**The strain along [11-20] under uniaxial stress at which BN (R3m) reaches a given mean nearest-neighbour distance**

This part of the data set asks at which strain along [11-20] under uniaxial stress the mean nearest-neighbour distance of BN (R3m) reaches 1.4280 Å, within 0.0008 Å. The answer comes from calculations with r2SCAN+rVV10 in VASP. The data set contains runs for -2, -1, 0, +1 and +2 %, and for no other settings.

The first run, at 0 %, gives 1.4446 Å. The value so far is too high. Since stretching a crystal usually moves its atoms apart, the next run uses -2 %, which gives 1.4285 Å. The result is within the tolerance, so the search stops here.